# Finding a crystal with a given formation energy among crystals that contain titanium

It was to be found which of 9 crystals that contain titanium reaches a formation energy of -1.7291 eV/atom, within 0.0600 eV/atom. For this, the candidates were calculated one at a time with PBEsol, using GPAW 26.7.0. From earlier calculations, the following values of mean nearest-neighbour distance are available for the candidates:

| candidate | mean nearest-neighbour distance (Å) |
|---|---|
| TiNi2PdSi8 (Cmmm) | 2.374 |
| HfTiWC (P-6m2) | 2.363 |
| HfTi4NbC6 (P3m1) | 2.180 |
| TiTa3C2 (C2/m) | 2.162 |
| CaTi2Pb2 (P4/nmm) | 2.907 |
| TiSiN2O (Cc) | 1.717 |
| TiWGe2 (P4mm) | 2.671 |
| TiNiSiGe (Pm) | 2.413 |
| Rb4TiPtF12 (P-3m1) | 2.145 |

Among crystals that contain titanium, earlier results indicate that the formation energy is mostly higher where the mean nearest-neighbour distance is larger. This served as a guide in the search.

The first candidate taken was HfTiWC, and its formation energy came out as -0.2200 eV/atom. To bring the result down, TiSiN2O was taken next, as its mean nearest-neighbour distance of 1.717 Å is smaller. It gave -1.7190 eV/atom. This crystal is therefore the one that was looked for, and the search was ended there.